Calculations with rVV10 in the unnamed plane-wave code were used to determine the strain along [0001] under uniaxial stress at which WMo3Te6Se2 (P3m1) attains a uniaxial stress of 0.352 GPa, within 0.070 GPa. Within this study, runs can be made at -1.5, -0.75, +0.75 and +1.5 % and at no other setting.

Our initial setting of -1.5 % gives -0.819 GPa.

At this stage the result was too low. It is known that more stretching needs more tensile stress, so -0.75 % was chosen next, giving -0.389 GPa.

The linear estimate from the last two runs is about +0.54 %. Choosing the nearest setting, +0.75 %, gives 0.343 GPa.

This meets the target: at +0.75 %, the value is 0.343 GPa, after three runs in total.